### Search among point defects in crystals that contain sulfur for a given change in volume per atom

Which of 9 point defects in crystals that contain sulfur has a change in volume per atom of 1.4 %, within 0.1 %? Candidates are calculated one at a time with PBEsol in VASP. The table lists the distance to the site's neighbours for each candidate, taken from earlier calculations.

| candidate | crystal structure | defect | mean distance to neighbours (Å) |
|---|---|---|---|
| Cd3Hg3SeS5 | P3m1 | 6.67% Bi | 2.80 |
| Pb3SeS2 | I4/mmm | I-doped, cell of 30 atoms | 3.27 |
| Zn2TeS | R3m | 7.14% Ga | 2.62 |
| Zn2Hg2SeS3 | P3m1 | Cl-doped, cell of 32 atoms | 2.83 |
| AlGa2InS6 | R3 | Ge-doped, cell of 30 atoms | 2.54 |
| ZnS | P6_3mc | Sb-doped, cell of 48 atoms | 2.54 |
| CdZnS2 | P3m1 | 5.56% As | 2.42 |
| Zn2CdHgS4 | R3m | 6.25% P | 2.35 |
| Co3S4 | Fd-3m | Fe-doped, cell of 28 atoms | 2.23 |

For point defects in crystals that contain sulfur, the change in volume per atom is mostly larger where the distance to the site's neighbours is larger, according to earlier results. The next candidate is chosen on this basis.

CdZnS2 with 5.56% As comes first and gives 0.8 %. Too low. A candidate with a larger distance to the site's neighbours is next, Zn2TeS with 7.14% Ga (2.62 Å), which gives 1.4 %. This crystal is the one sought, and the search ends.